Which pressure gives GaCuO2 (Cmc2_1) a volume per atom of 10.6 Å³? We accept any result within 0.1 Å³. To find out, we run PBEsol calculations in Quantum ESPRESSO 7.5. Only the following settings can be chosen for a run: 0, 2.5, 5, 7.5 and 10 GPa.

We begin at 2.5 GPa. The first run gives 11.1 Å³. The current value is too high. Here the physics helps, since pressure lowers the volume per atom. The next setting is therefore 5 GPa. It gives 11.0 Å³.

We moved in the right direction, but not far enough. The next run is further on, at 7.5 GPa. It gives 10.8 Å³. Draw a straight line through the last two runs. It reaches the target at about 10.0 GPa. The nearest available setting is 10 GPa, which gives 10.6 Å³. This result is within the tolerance. No more runs are needed.